A crystal with a set elastic constant C11 among crystals of space group P4/mmm

Which of 9 crystals of space group P4/mmm has an elastic constant C11 of 249.56 GPa, within 10.00 GPa? Elastic constant C11 is calculated one candidate at a time with SevenNet-l3i5+D3(BJ) in SevenNet 0.13.0.

From earlier calculations, the candidates have the following formation energies.

```
candidate  formation energy (eV/atom)
Ba2ZrPbO6                     −2.5567
CsRbCl2                       −2.0760
Ca2TaAlO6                     −3.0811
NaLaSn2O6                     −2.1851
Sr2ScTaO6                     −3.2273
RbHf2AlS6                     −1.3417
RbHf2AlO6                     −2.9580
TiSnPb2O6                     −1.9016
CsN3                          −0.2823
```

Earlier results for crystals of space group P4/mmm show that those with a higher formation energy mostly have a lower elastic constant C11. This guides the choice.

Sr2ScTaO6 first: 334.06 GPa. This is too high, so a crystal with a higher formation energy is taken next: Ba2ZrPbO6, whose formation energy is −2.5567 eV/atom. It gives 254.96 GPa. It is within tolerance, so this is the crystal sought.